Tuning the minimum direct gap of Si4GeSnO12 (C2) by pressure

We want to find the pressure at which Si4GeSnO12 (C2) has a minimum direct gap of 3.916 eV, within 0.005 eV. The runs are done with PBEsol, using ABINIT 10.8.3. The calculations are limited to a fixed set of settings, namely 0, 2, 4 and 8 GPa, and no values in between are available.

At 0 GPa, the starting point, the result is 3.778 eV. The first run used a setting at one end of the available range, and its value came out too low. Only settings on one side remain, so the next run uses 4 GPa. It gives 3.919 eV. That meets the tolerance, and we can stop after two runs.